The target is a minimum direct gap of 0.43 eV, with a tolerance of 0.10 eV, among 11 crystals of three elements. Each candidate is calculated separately with PBE+D3(BJ) in VASP 6.6.1. Earlier calculations already provide the formation energy of all candidates:

| candidate | structure | formation energy (eV/atom) |
|---|---|---|
| LaTaCl8 | P2 | -1.7849 |
| Sc2Br3Cl3 | R3 | -2.1024 |
| SiGe5P6 | Cm | -0.0344 |
| ZnIn2S4 | R3m | -0.6583 |
| AsHO3 | R-3 | -0.8288 |
| WMo4S10 | Cm | -0.9965 |
| ZrPbN2 | P3m1 | -0.5915 |
| SiSn4Se10 | P-3m1 | -0.3325 |
| Cs3HI2 | P4/mmm | -1.1604 |
| W4TeS7 | P3m1 | -0.8051 |
| WTeSe | P6_3mc | -0.2885 |

For crystals of three elements, earlier results link a higher formation energy to a smaller minimum direct gap in most cases. This is used to pick the next candidate. For AsHO3, the first candidate, the result is 2.87 eV. Too high. The next candidate is WTeSe, whose formation energy is higher at -0.2885 eV/atom, and it gives 1.38 eV. The result is above the target, so I moved to a crystal with a higher formation energy, namely SiGe5P6 at -0.0344 eV/atom. It gives 0.47 eV. This is close enough to 0.43 eV, and the search ends here after three runs.